The mean nearest-neighbour distance of BaZrPI (R3m) should come to 2.813 Å, within 0.001 Å. I searched for the biaxial strain in the (10-10) plane that does this, using PET-OMAD-S in UPET 0.3.1. The calculations can only be done at -2.4, -1.6, -0.8 and 0 %, so those are the values to pick from.

At 0 %, the result was 2.833 Å.

The value so far is too high. We know that stretching a crystal usually moves its atoms apart. So I tried -1.6 % next. It gives 2.814 Å. This lies within the tolerance of the target. The search took two runs.